The question here is which of 11 chlorine-doped crystals has a change in volume per atom of 0.737 %, within 0.100 %. The change in volume per atom is calculated with PET-MAD-S 1.6 in UPET 0.3.1, one candidate at a time.

We begin from the distance to the site's neighbours of each candidate, known from earlier calculations and shown in the table below.

| candidate | crystal structure | defect | mean distance to neighbours (Å) |
|---|---|---|---|
| CuPN2 | I-42d | Cl-doped, cell of 32 atoms | 2.1866 |
| BaRuO3 | P6_3/mmc | Cl-doped, cell of 30 atoms | 2.4385 |
| Zr2W2C3 | R3m | Cl-doped, cell of 28 atoms | 2.5085 |
| ZnSe | Imm2 | Cl-doped, −0.75% biaxial strain in the (110) plane, cell of 32 atoms | 2.5747 |
| ZrTe | WC type | Cl-doped, cell of 36 atoms | 2.8632 |
| Ti4TaAl2C3 | R3m | Cl-doped, cell of 40 atoms | 2.2957 |
| PbSe | rock salt | Cl-doped, cell of 32 atoms | 3.2005 |
| HfTaB2 | P4/mmm | Cl-doped, cell of 32 atoms | 2.5051 |
| Cu3Se2S | Cmcm | Cl-doped, cell of 36 atoms | 2.4972 |
| Ti7WC4 | R3m | Cl-doped, cell of 24 atoms | 2.2826 |
| BAs | zinc blende | Cl-doped, cell of 54 atoms | 2.2994 |

In earlier results for chlorine-doped crystals, the distance to the site's neighbours and the change in volume per atom mostly move in opposite directions, those with a larger distance to the site's neighbours having a smaller change in volume per atom. We follow this trend in choosing.

The first candidate is Cl-doped Zr2W2C3, and its change in volume per atom comes out as 3.057 %. Since the result is too high, we move to Cl-doped ZrTe, whose distance to the site's neighbours of 2.8632 Å is larger. Its result is -1.314 %. This is too low, so we turn to a crystal with a smaller distance to the site's neighbours: Cl-doped ZnSe, with 2.5747 Å. It gives 0.183 %. A search of this kind can end without a result, and this one did. The rule that steered the search, together with the values already obtained, places the wanted distance to the site's neighbours between 2.5085 Å and 2.5747 Å. None of the remaining candidates lies in that interval, and the closest result, 0.183 %, belonged to Cl-doped ZnSe.